Our goal was a mean nearest-neighbour distance of 2.3417 Å, within 0.0010 Å, for Si7Ge (R3). The question was which biaxial strain in the (0001) plane gave this, and we found out by calculation with PET-OMat-S in UPET 0.3.1. We restricted ourselves to -4.5, -3, -1.5 and 0 %, because no calculations could be carried out at any other setting.

We started at 0 % and got 2.3566 Å. We were too high at this stage. Since stretching a crystal usually moves its atoms apart, we moved to -1.5 %, on the side that should correct this. That run gave 2.3486 Å. From the last two points, a straight line gave about -2.8 % for the target. The nearest available setting was -3 %. It gave 2.3415 Å. This was within the tolerance, so the search stopped here.